Screening crystals that contain magnesium for a given effective hole mass

The task is to find, among 10 crystals that contain magnesium, one whose effective hole mass is 0.36 mₑ to within 0.05 mₑ. Each candidate is calculated in turn with PBE in the unnamed code.

The table below lists the band gap of each candidate, taken from earlier calculations.

```
candidate	structure	band gap (eV)
Mg2ZnCdS4	Pm	2.2
MgZn2Se3	P3m1	1.4
MgPb4Te2Se3	R3m	0.5
MgZnSi4O10	Amm2	3.7
MgZnCd4Te6	Cm	0.8
Mg3ZnHg2S6	P3m1	1.0
Mg2ZnCdO4	R3m	1.4
Mg4ZnCd2O7	Cm	1.1
MgGeAs2	Pna2_1	0.6
MgHfAl2O6	P4/mmm	2.1
```

The search is guided by a trend seen in earlier results for crystals that contain magnesium, where a larger band gap mostly goes with a larger effective hole mass. The search starts at MgGeAs2, and the effective hole mass we obtain is 0.16 mₑ. Since we are below the target, we move to a larger band gap. The candidate is Mg3ZnHg2S6 (1.0 eV), and it gives 0.48 mₑ. A straight line through the last two results puts the target at a band gap of about 0.8 eV. Of the candidates left, MgZnCd4Te6 comes nearest, with 0.8 eV, and it gives 0.19 mₑ. After three runs, the search ends without a match. The results so far, together with the rule that guided the search, place the wanted crystal at a band gap between 0.8 eV and 1.0 eV, but none of the untried candidates falls in that range. The closest result was that of Mg3ZnHg2S6, at 0.48 mₑ.